Target: a maximum gap near the Fermi level of 0.39 eV, within 0.04 eV, for one of 9 point defects in crystals that contain aluminium. Calculations are done one at a time with r2SCAN in VASP.

Known distance to the site's neighbours values for the candidates, from earlier calculations:

```
candidate    crystal structure                      defect  mean distance to neighbours (Å)
AlAs               zinc blende                    12.5% Sn                            2.641
Sc5Al2N7                  C2/m                     7.14% C                            2.208
AlGa2As3                P6_3mc  In-doped, cell of 36 atoms                            2.603
GaAlP2                     R3m  As-doped, cell of 28 atoms                            2.417
Al6P5N                    P31m   O-doped, cell of 36 atoms                            2.179
TaNb3Al4O16               Immm  Ge-doped, cell of 24 atoms                            1.910
Al4Sb3As                 I-42m                    6.25% Pb                            2.904
AlGaIn2O6                P-6m2                     16.7% F                            1.970
Al3CuAs2Se2              P-4m2   S-doped, cell of 32 atoms                            2.438
```

Choice of candidate uses a trend from earlier results: among point defects in crystals that contain aluminium, those with a larger distance to the site's neighbours mostly have a smaller maximum gap near the Fermi level.

First candidate: As-doped GaAlP2, with a maximum gap near the Fermi level of 0.94 eV.

The result is above target. Next comes AlAs with 12.5% Sn, whose distance to the site's neighbours is larger at 2.641 Å, and it gives 0.89 eV.

To bring the value down, Al4Sb3As with 6.25% Pb is chosen (distance to the site's neighbours 2.904 Å, larger). Result: 0.37 eV.

The value for Al4Sb3As with 6.25% Pb, 0.37 eV, meets the target.